The aim is to identify, from 11 single layers, a crystal whose electron affinity equals 3.645 eV with a tolerance of 0.060 eV. Candidates are calculated one after another with PBE in CP2K.

For each candidate, the band gap is already available from earlier calculations and is reported below.

| candidate | band gap (eV) |
|---|---|
| ZnCl2 | 4.44 |
| Bi4Sb2Te9 | 0.66 |
| HfPtSnSe6 | 0.84 |
| VS2 | 0.00 |
| CaHCl | 4.13 |
| TaIBrO | 0.94 |
| W3Se4S2 | 1.63 |
| P2Te2S | 0.73 |
| HgGeI4 | 1.12 |
| Cd2I3Cl | 2.32 |
| GeSnSb4Te4Se4 | 0.29 |

The choice of candidates is guided by the observation, from earlier results for single layers, that a larger band gap tends to coincide with a smaller electron affinity.

The first candidate, TaIBrO, gives an electron affinity of 4.061 eV.

Since the result lies above the target, the next candidate should have a larger band gap. The choice is W3Se4S2 (1.63 eV), giving 3.631 eV.

After two runs, W3Se4S2 is found to give 3.631 eV, within tolerance of the target.